**Young's modulus among crystals that contain oxygen**

Among 8 crystals that contain oxygen, which has a Young's modulus of 91.97 GPa, within 8.00 GPa? We calculate the Young's modulus for one candidate after another with LDA in SIESTA 5.4.2.

For each candidate, the volume per atom from earlier calculations is:

| candidate | structure | volume per atom (Å³) |
|---|---|---|
| SnSO | Imma | 18.2 |
| BiO2 | C2/c | 14.0 |
| TaAgO3 | cubic perovskite | 12.0 |
| SrHfO3 | cubic perovskite | 13.4 |
| SrMo2PbO8 | I-4 | 14.0 |
| ZnAl4CdO8 | F-43m | 9.8 |
| CO2 | I-42d | 7.4 |
| AlInO3 | R3m | 10.7 |

Earlier results for crystals that contain oxygen show that those with a larger volume per atom mostly have a lower Young's modulus. This guides the choice of the next candidate. We begin with CO2 and obtain 308.96 GPa. The value exceeds the target, so the choice moves to a larger volume per atom. BiO2 (14.0 Å³) gives 140.93 GPa. The result exceeds the target. We therefore choose SnSO, whose volume per atom is larger (18.2 Å³), and obtain 92.02 GPa. The condition is satisfied, and the search is complete after three runs.